Using VASP at the r2SCAN+D3(BJ) level, we searched for the strain along [001] under uniaxial stress giving SiSe2 (Ibam) a density of 3.73 g/cm³, within 0.01 g/cm³. We can carry out calculations at -3.6, -2.4, -1.2 and 0 %, and at no other settings.

A first calculation at 0 % yields 3.69 g/cm³.
At this stage the value is too low. Given that stretching a crystal usually lowers its density, the next setting is -1.2 %, at 3.73 g/cm³.
That falls within the tolerance, which ends the search after two runs.